We look for a band gap of 5.6 eV, within 0.2 eV, among 11 crystals of space group F-43m. One crystal is calculated at a time. The method is PBEsol, and the program is the unnamed code. Each candidate has a known mean atomic mass. These values are listed here.

| candidate | mean atomic mass (u) |
|---|---|
| Nb4GaSe8 | 83 |
| Ga7PdAs8 | 75 |
| MgSe | 52 |
| BaZrNbInO6 | 53 |
| BaSO4 | 39 |
| ZrCu5 | 68 |
| CdHg7Te8 | 159 |
| Zn7CdSe8 | 75 |
| KCaHfBiO6 | 56 |
| CsBH4 | 25 |
| In8SbAs7 | 98 |

Among crystals of space group F-43m, a higher mean atomic mass usually goes with a smaller band gap. The search uses this to pick the next candidate.

The first candidate is Zn7CdSe8. Its band gap comes out as 1.1 eV. The result is below the target. The next candidate should have a lower mean atomic mass. That is CsBH4, at 25 u, which gives 5.5 eV. The result is within the tolerance of the target. This crystal is the answer, found after two runs.